For CoNi2Cu2 (R3m), the pressure is varied until the maximum atomic spin moment equals 1.40 μB within 0.01 μB. Each run is an LDA calculation in SIESTA. The crystal structures were relaxed beforehand with a different method, PBEsol. The accessible settings are limited to 0, 5, 10 and 15 GPa.

The first run, at 10 GPa, gives 1.43 μB. With the value too high and no direction yet known, the next setting is 15 GPa. Result: 1.40 μB. The result meets the target of 1.40 μB within tolerance. The search ends after two runs.